At what strain along [100] under uniaxial stress does Cd2Pb8Te5S5 (Cm) reach a uniaxial stress of −0.437 GPa, within 0.080 GPa? I addressed this with a series of SevenNet-0 calculations in SevenNet 0.13.0. Calculations can be carried out only at the following settings: -2, -1, +1 and +2 %.

My first run used +2 % and gave a value of 0.741 GPa. Given that more stretching needs more tensile stress, and that the value so far was too high, the appropriate next setting was −1 %. At this setting I found −0.406 GPa. The result agrees with the target within the tolerance, and the search was complete after two runs.